**Identification of a crystal with a specified Young's modulus among crystals of space group Imm2**

A Young's modulus of 58 GPa, within 2 GPa, is the target of this search among 13 crystals of space group Imm2. For each candidate, the Young's modulus is obtained from a separate MACE-MPA-0+D3(BJ) calculation in MACE 0.3.16.

Values of formation energy from earlier calculations are given for each candidate in the following table.

| candidate | formation energy (eV/atom) |
|---|---|
| In5Sb2As2P | -0.111 |
| GaIn4As5 | -0.199 |
| GaIn4SbAs4 | -0.169 |
| TaNbN2 | -1.117 |
| Mg6SiGeSn | -0.192 |
| Zn4CdTeSe4 | -0.591 |
| CdHg4Te5 | -0.147 |
| Cd4HgTe5 | -0.304 |
| Al2InSbAs2 | -0.224 |
| BeHg4Te5 | -0.104 |
| Si2SnCO8 | -1.921 |
| W2TeS3 | -0.683 |
| Al3SbAs2 | -0.295 |

The choice of candidates is guided by earlier results for crystals of space group Imm2, in which a higher formation energy mostly goes with a lower Young's modulus.

For BeHg4Te5, the first candidate, the calculated Young's modulus is 39 GPa. A lower formation energy is sought in the next candidate because the last result lies below the target. This leads to GaIn4As5, with -0.199 eV/atom, which gives 59 GPa. With this result inside the tolerance, the crystal is identified as the one sought, after two runs.